We want the strain along [0001] under uniaxial stress at which Hf4CN3 (R-3m) has a density of 13.73 g/cm³, give or take 0.01 g/cm³. The runs below use PBEsol in VASP 6.6.1. The settings available are 0, +1, +2 and +3 %. No other values can be run.

A first calculation at 0 % comes out at 13.79 g/cm³. The value so far is too high. Since stretching a crystal usually lowers its density, the next setting to try is +2 %, and that gives 13.66 g/cm³. Drawing a straight line through the last two points puts the target near +0.9 %. The closest setting I can use is +1 %, and it gives 13.73 g/cm³. That is within the tolerance, so the search stops here.